This section records a search among 12 crystals of space group Im-3 for one with a volume per atom of 17.32 Å³, with a tolerance of 0.50 Å³. Candidates are calculated one after another with PBE using VASP. Known values of mean atomic mass for the candidates are as follows.

\begin{tabular}{lr}
\hline
candidate & mean atomic mass (u) \\
\hline
CaFe4Sb12 & 101.4 \\
CaMn4Cu3O12 & 32.1 \\
TbMn4Sb12 & 108.2 \\
BaFe4Sb12 & 107.2 \\
CoSb3 & 106.1 \\
IrSb3 & 139.4 \\
DyFe4P12 & 44.6 \\
Ni4SnBi12 & 168.3 \\
LaFe4Sb12 & 107.3 \\
TmNi4Ge12 & 75.0 \\
SrFe4Sb12 & 104.2 \\
CoAs3 & 70.9 \\
\hline
\end{tabular}

Previous work on crystals of space group Im-3 shows that a higher mean atomic mass usually goes with a larger volume per atom. Within crystals of space group Im-3, this serves as a guide when choosing which candidate to calculate. The search starts with CoSb3, which gives 23.64 Å³. This is too high, so the next candidate has a lower mean atomic mass: CoAs3, with 70.9 u. It gives 17.66 Å³. The crystal sought has therefore been found, after two runs.